Our aim is a crystal with a minimum direct gap of 0.94 eV, within 0.10 eV, among 10 films that contain germanium. We calculate candidates one after the other with r2SCAN in the unnamed plane-wave code.

The following table collects the mean nearest-neighbour distance of the candidates from earlier calculations.

```
candidate         crystal structure    film  mean nearest-neighbour distance (Å)
LaTaSiGeO8(100)               I-4m2   3.5 Å                               1.7649
BaLi2GeS4(100)                I-42m  10.0 Å                               2.3930
ZrGeTe4(110)                 Cmc2_1  11.6 Å                               2.7245
MgGeP2(010)                  Pna2_1  12.2 Å                               2.3425
LiGe2N3(110)                 Cmc2_1   9.6 Å                               1.8324
Ga2GeTe(110)                  I-42d   8.4 Å                               2.5015
Li2GeO3(100)                 Cmc2_1  14.5 Å                               1.7929
SrGeF6(110)                   Fm-3m  14.9 Å                               1.8681
Ag2HgGeSe4(100)               I-42m   5.9 Å                               2.4147
Si3GeSnC3(11-20)               P3m1   6.7 Å                               1.9266
```

The choice follows a trend from earlier results for films that contain germanium: where the mean nearest-neighbour distance is larger, the minimum direct gap is mostly smaller.

First we calculate Ag2HgGeSe4(100) and obtain 1.45 eV.

To bring the value down, we take Ga2GeTe(110), a crystal with a larger mean nearest-neighbour distance of 2.5015 Å. The result is 1.27 eV.

The linear estimate through the last two points is a mean nearest-neighbour distance of 2.6606 Å. The nearest candidate still open is ZrGeTe4(110), with 2.7245 Å. The result is 0.67 eV.

With three runs complete, we find no crystal that meets the goal of 0.94 eV. The data and the guiding rule call for a mean nearest-neighbour distance from 2.5015 Å to 2.7245 Å, and no untried candidate lies in that window. The closest we get is 0.67 eV, for ZrGeTe4(110).